A target band gap of 3.496 eV, with a tolerance of 0.010 eV, is set for BN (P6_3/mmc). The required biaxial strain in the (0001) plane is located by calculations with LDA in Quantum ESPRESSO. Only the settings -1.5, -0.75, 0, +0.75 and +1.5 % are available for runs.

At 0 %, a value of 3.399 eV is obtained in the first run. The value lies below the target. To establish the direction, a further run is made at +1.5 %, which gives 3.285 eV.

A linear estimate from the last two runs places the target at about -1.28 %. The run is made at -1.5 %, the nearest available setting, and gives 3.519 eV. The results at -1.5 % and 0 % bracket the target. A run at -0.75 % is therefore made and yields 3.461 eV. The search ends without a setting being found. The results for -1.5 % and -0.75 %, which are neighbours among the available settings, enclose 3.496 eV, yet both lie outside the tolerance. -1.5 % comes closest, at 3.519 eV. By linear interpolation, 3.496 eV would be reached at about -1.20 %.